To identify a crystal with an effective hole mass of 0.688 mₑ (tolerance 0.100 mₑ) among 11 crystals of space group R3m, r2SCAN calculations were run in GPAW 26.7.0 for one candidate at a time.

The band gap of each candidate, known from earlier calculations, is listed below.

```json
[
  {"candidate": "KS3Br", "band gap (eV)": 1.77},
  {"candidate": "NaPCO", "band gap (eV)": 2.91},
  {"candidate": "NbAg3Te3Se", "band gap (eV)": 1.16},
  {"candidate": "NaBrO3", "band gap (eV)": 3.78},
  {"candidate": "NbAu3Te3Se", "band gap (eV)": 1.13},
  {"candidate": "KNO3", "band gap (eV)": 3.56},
  {"candidate": "KNbS3", "band gap (eV)": 0.73},
  {"candidate": "ZrHfPb2O6", "band gap (eV)": 3.53},
  {"candidate": "Zn4CdTe4Se", "band gap (eV)": 0.82},
  {"candidate": "Al2AsP", "band gap (eV)": 1.74},
  {"candidate": "NbCu3Te3Se", "band gap (eV)": 1.08}
]
```

For crystals of space group R3m, previous results indicated that a larger band gap was mostly accompanied by a larger effective hole mass. This trend was used to choose the next candidate.

The first candidate was NaBrO3, for which the effective hole mass came out as 0.984 mₑ. The result was too high, so a crystal with a smaller band gap was chosen next: ZrHfPb2O6, with a band gap of 3.53 eV. It gave 0.874 mₑ. According to a linear estimate, the target corresponded to a band gap of about 3.11 eV. The next candidate was NaPCO (2.91 eV), which gave 1.264 mₑ. The result of NaPCO did not follow the expected trend and moved away from the target. This indicated that the band gap did not account for everything, and the search proceeded. Since the value exceeded the target, the next candidate had a smaller band gap. This was KS3Br (1.77 eV), which gave 3.018 mₑ. The rule of thumb failed for KS3Br, whose result lay further from the target. The band gap alone was therefore not decisive, and the search went on. The next candidate, KNbS3, was chosen for its smaller band gap of 0.73 eV, because the previous value was too high. It gave 0.661 mₑ. With this result, the crystal that was looked for had been found.